### On locating a prescribed shear modulus among crystals with the antifluorite structure

The following question is considered: which of 8 crystals with the antifluorite structure has a shear modulus of 7.6 GPa, within 1.0 GPa? The shear modulus is obtained with r2SCAN+D3(BJ) in GPAW 26.7.0, one candidate after another. The volume per atom of each candidate is known from earlier calculations and is listed in the table below.

| candidate | volume per atom (Å³) |
|---|---|
| Rb2Se | 42.423 |
| Mg2Sn | 25.232 |
| Mg2Pb | 25.959 |
| Li2Te | 22.496 |
| Li2S | 15.092 |
| Rb2S | 38.212 |
| Rb2Te | 50.849 |
| Li2Se | 17.526 |

Among crystals with the antifluorite structure, earlier results indicate that the shear modulus is mostly lower where the volume per atom is larger. The candidates are selected with this in mind.

The first candidate is Rb2Te, for which a shear modulus of 5.4 GPa is obtained. The value is too low. The next candidate is therefore Rb2Se, whose volume per atom is smaller, at 42.423 Å³, and for which 6.5 GPa is obtained. A linear estimate from the last two results puts the target at a volume per atom of about 33.997 Å³. The closest remaining candidate is Rb2S (38.212 Å³), for which 7.7 GPa is obtained. This crystal meets the target of 7.6 GPa within the tolerance and is thus the one that was sought. The search required three runs.